The mean nearest-neighbour distance across crystals of space group Fdd2: locating a target value

Sequential PET-OMAD-S calculations in UPET are used to identify, among 12 crystals of space group Fdd2, a crystal with a mean nearest-neighbour distance of 2.6577 Å within 0.0500 Å. Prior values of mean atomic mass for every candidate are given in the table below.

| candidate | mean atomic mass (u) |
|---|---|
| Al2O3 | 20.4 |
| TiSiGe | 49.5 |
| NaBiS2 | 74.0 |
| As2Se5 | 77.8 |
| TiAl3WSn | 71.9 |
| Hf2Al3 | 87.6 |
| Sr2AlPd2 | 83.0 |
| NaLiH4N2 | 7.7 |
| P2Se5 | 65.3 |
| ZnPCN | 30.6 |
| AlGaInAs3 | 72.7 |
| TiWSn4 | 117.8 |

Earlier results for crystals of space group Fdd2 show that a higher mean atomic mass mostly accompanies a larger mean nearest-neighbour distance. This trend guides the choice of candidates.

1. The first calculation, for As2Se5, yields 2.3680 Å.
2. The last value lies below the target. Moving to a higher mean atomic mass, Hf2Al3 (87.6 u) is calculated, and 2.7068 Å is obtained.

The crystal therefore matches the target of 2.6577 Å within tolerance, after two runs.